At which biaxial strain in the (0001) plane does the density of HgCdTe2 (P3m1) reach 6.820 g/cm³, within 0.020 g/cm³? We answer this with Stillinger-Weber calculations in LAMMPS. The choice of setting is limited to -2, -1, 0, +1 and +2 %.

We start at -2 %. The result is 7.139 g/cm³. The current result is too high. It is known that stretching a crystal usually lowers its density. This points to 0 %, which gives 6.971 g/cm³. From a straight line through the last two points, the target lies at about +1.8 %. The run at +2 % gives 6.812 g/cm³. This value is within the tolerance of the target. The search took three runs in total.

The table below lists all runs in the order they were made.

\begin{tabular}{lr}
\hline
strain (\%) & density (g/cm³) \\
\hline
-2 & 7.139 \\
0 & 6.971 \\
2 & 6.812 \\
\hline
\end{tabular}